To find where the density of states near the Fermi level of CoMo (P4/mmm) comes to 1.24 states/eV per atom, within 0.02 states/eV per atom, we vary the thickness of a film with (101) faces and calculate each setting with AM05 in SIESTA 5.4.2. All calculations start from crystal structures that PBEsol has already relaxed. We can compute the crystal only at 4.3, 8.5, 12.8 and 17 Å.

At 17 Å, the calculation returns 0.89 states/eV per atom.

No setting lies past the first one, and that first run gives a value that is too low. The search therefore turns to the remaining side and tries 12.8 Å, which produces 0.99 states/eV per atom.

That step helped but fell short, and the next run goes further, to 4.3 Å, yielding 1.33 states/eV per atom.

The target lies between the results at 4.3 Å and 12.8 Å, so we try 8.5 Å in between. It gives 1.25 states/eV per atom.

That is within the tolerance, so the search stops here.